We search 14 crystals of space group P3m1 for one with a volume per atom of 24.29 Å³ to within 0.40 Å³, running rev-vdW-DF2 calculations in VASP one candidate at a time. The table below gives the known mean atomic mass of each candidate.

\begin{tabular}{lr}
\hline
candidate & mean atomic mass (u) \\
\hline
GaIn7GeSe7 & 94 \\
WMo3Te5Se3 & 112 \\
Ga5InAs6 & 76 \\
TiReSe2S2 & 76 \\
ZrPd4Te5Se5 & 103 \\
Sn4Te7S & 117 \\
ZnSnPbTe3 & 129 \\
TaPt2Te3Se3 & 132 \\
In4SeS & 95 \\
SiSn3C2 & 68 \\
ZrSn3Te3Se5 & 102 \\
Zr2HfVTe8 & 119 \\
TiSi2SnC2 & 41 \\
AuSn2SbTe5 & 133 \\
\hline
\end{tabular}

Among crystals of space group P3m1, a higher mean atomic mass has mostly gone with a larger volume per atom in earlier results, which helps us decide what to try. For Sn4Te7S, the first candidate, we obtain 30.75 Å³. That is too high, so the next candidate should have a lower mean atomic mass: Ga5InAs6, with 76 u. It gives 24.31 Å³. That meets the target of 24.29 Å³, and this crystal is the one we were after.